## Reaching a set volume per atom in CaSe (rock salt) by adjusting the biaxial strain in the (001) plane

This section searches for the biaxial strain in the (001) plane at which CaSe (rock salt) has a volume per atom of 25.057 Å³, within 0.080 Å³. The runs use LDA in CP2K 2026.2. The data set covers -1.2, 0, +1.2 and +2.4 % and no intermediate settings.

Starting at 0 % gives a value of 24.603 Å³. So far the result is too low, and stretching a crystal usually gives it more volume. This points to +2.4 % as the next setting. It gives 25.617 Å³. The last two runs, joined by a straight line, point to about +1.1 %. The nearest setting available is +1.2 %, and it gives 25.108 Å³. This meets the target: at +1.2 % the value is 25.108 Å³, close enough to 25.057 Å³, after three runs in all.